The task: among 15 crystals of space group Amm2, find one with a bulk modulus of 31 GPa, within 7 GPa. Each candidate is calculated in turn with PET-OMAD-S in UPET.

The mean nearest-neighbour distance of every candidate is known from earlier calculations. Here they are.

| candidate | mean nearest-neighbour distance (Å) |
|---|---|
| Ti3Mo3Si4 | 2.46 |
| Sr3Ca3ZnAu2Hg | 3.14 |
| ZrTi2VN2 | 2.05 |
| TiNbAl4 | 2.72 |
| Zn3AlPt3Sn | 2.59 |
| Zr2Ti2SiGe | 2.64 |
| Nb3Cu2TeS6 | 2.37 |
| Ta2Nb3P5 | 2.52 |
| CaHfPt2 | 2.78 |
| Al2Ga2Sb3P | 2.52 |
| Cs5KS6 | 2.74 |
| Y2Al2SiGe | 2.74 |
| TaNbSi2 | 2.63 |
| Ta3Nb2N5 | 2.21 |
| InAuSn | 2.84 |

The choice is guided by earlier results. In crystals of space group Amm2, a larger mean nearest-neighbour distance mostly comes with a lower bulk modulus.

We start with Zr2Ti2SiGe. The result is 119 GPa. That is too high. So a crystal with a larger mean nearest-neighbour distance comes next: CaHfPt2, whose mean nearest-neighbour distance is 2.78 Å. It gives 110 GPa. Too high. We move to a larger mean nearest-neighbour distance and pick Sr3Ca3ZnAu2Hg (3.14 Å). The result is 32 GPa. The result matches 31 GPa within the tolerance. The search among the crystals stops here.